Finding the strain along [110] under uniaxial stress that gives a target uniaxial stress for Al (fcc)

The aim is the strain along [110] under uniaxial stress at which Al (fcc) has a uniaxial stress of 0.55 GPa (tolerance 0.07 GPa). Runs were done with MEAM in LAMMPS. Only -1, -0.5, +0.5 and +1 % can be run, and nothing in between.

A first run at +0.5 % yields 0.39 GPa. Current result: too low. More stretching needs more tensile stress, so the correction points one way, and +1 % is the next run. It gives 0.75 GPa. Result: no match. The neighbouring settings +0.5 % and +1 % straddle 0.55 GPa, and neither is within the tolerance. +0.5 % is nearest, at 0.39 GPa, and a linear estimate between them places the target at about +0.72 %.